We want to find, among 13 crystals that contain oxygen, one with a band gap of 2.1 eV give or take 0.2 eV. Each candidate is calculated in turn using FLEUR MaX-R8.1 with PBE+SOC. We started from structures that had been relaxed with PBEsol.

Each candidate's mean atomic mass is available from the outset and is listed below.

\begin{tabular}{lr}
\hline
candidate & mean atomic mass (u) \\
\hline
CaCdO2 (P4/mmm) & 46.12 \\
LaYAl2O6 (P-3m1) & 37.78 \\
CdPbO2 (P4/mmm) & 87.90 \\
BaPbO3 (cubic perovskite) & 78.51 \\
HfSnO4 (P-4m2) & 60.20 \\
ZrO2 (P4\_2/nmc) & 41.07 \\
Ba3PbO (Pm-3m) & 127.04 \\
Y2O3 (P-3m1) & 45.16 \\
ZrHfCO (P4/mmm) & 74.43 \\
BaSnO3 (cubic perovskite) & 60.81 \\
CdO (wurtzite) & 64.20 \\
ZrHfO4 (P-4m2) & 55.62 \\
BaMoO3 (cubic perovskite) & 56.26 \\
\hline
\end{tabular}

Among crystals that contain oxygen, a higher mean atomic mass has mostly gone with a smaller band gap in earlier results, and the search uses this to choose candidates.

First up is Y2O3. The calculation gives a band gap of 4.2 eV. We need to come down, so we try ZrHfCO, whose mean atomic mass of 74.43 u is higher. The calculation gives 0.0 eV. The last two results, joined by a straight line, point to a mean atomic mass near 59.80 u. Running HfSnO4, whose mean atomic mass of 60.20 u is the nearest among those left, gives 2.0 eV. Since the value is within the tolerance, this is the crystal the search was meant to find.